We look for a crystal with a transverse speed of sound of 1.63 km/s, give or take 0.10 km/s, among 12 crystals of space group C2/c. The transverse speed of sound is computed for one candidate after another, with PBEsol in VASP.

The table below lists the mean nearest-neighbour distance for each candidate, taken from earlier calculations.

| candidate | mean nearest-neighbour distance (Å) |
|---|---|
| CsLuC2O6 | 1.55 |
| NiAs2 | 2.28 |
| NaSbO2 | 2.07 |
| AlInSe2 | 2.59 |
| PtAs2 | 2.42 |
| AlInS2 | 2.43 |
| YNbO4 | 1.95 |
| PdAs2 | 2.43 |
| NbAlO4 | 1.85 |
| NaLiNb2O6 | 1.96 |
| LaNbO4 | 1.97 |
| CaSi2O5 | 1.74 |

For crystals of space group C2/c, earlier calculations suggest that the mean nearest-neighbour distance and the transverse speed of sound tend to move in opposite directions: a larger mean nearest-neighbour distance mostly means a lower transverse speed of sound. That guides which candidate to try.

We start with CsLuC2O6, which gives a transverse speed of sound of 2.23 km/s.

Being too high, this points towards a larger mean nearest-neighbour distance. The candidate CaSi2O5, with a mean nearest-neighbour distance of 1.74 Å, gives 4.40 km/s.

The result for CaSi2O5 moved away from the target, against the rule of thumb, so the mean nearest-neighbour distance is clearly not all that counts. We carry on with the search. Being too high, this points towards a larger mean nearest-neighbour distance. The candidate AlInS2, with a mean nearest-neighbour distance of 2.43 Å, gives 1.78 km/s.

The value lies above the target, and AlInSe2, whose mean nearest-neighbour distance of 2.59 Å is larger, is tried next. The result is 1.64 km/s.

So this is the one, and no further candidates need checking.